# Screening crystals of space group R3m by density

The task is to find, among 13 crystals of space group R3m, a crystal whose density is 5.185 g/cm³ to within 0.200 g/cm³. I run MACE-MPA-0 calculations in MACE 0.3.16 for one candidate after another. The table below gives the mean atomic mass of each candidate, which is known in advance.

| candidate | mean atomic mass (u) |
|---|---|
| SrZrNi2Sb2 | 90.0 |
| Li4CdAu2Sn | 81.6 |
| Si5C3 | 22.1 |
| NbVPC | 46.7 |
| Ti2Pt2SiGe | 97.8 |
| Mg3Cd4O7 | 45.3 |
| Ga7SbAs3N3 | 62.6 |
| LiBTe2 | 68.2 |
| AlIn4As2P3 | 72.9 |
| CdSnTeS | 97.7 |
| Ge4Sn3C | 82.3 |
| ScAlMgO4 | 22.9 |
| ZrHfCN | 73.9 |

Within crystals of space group R3m, the earlier data show that a higher mean atomic mass usually means a higher density. This guides which crystal I look at next.

For ScAlMgO4, the first crystal I calculate, the result is 3.432 g/cm³. That is too low, so I turn to a crystal with a higher mean atomic mass: Mg3Cd4O7, whose mean atomic mass is 45.3 u. It gives 5.048 g/cm³. This is the crystal I was looking for, so the search ends here.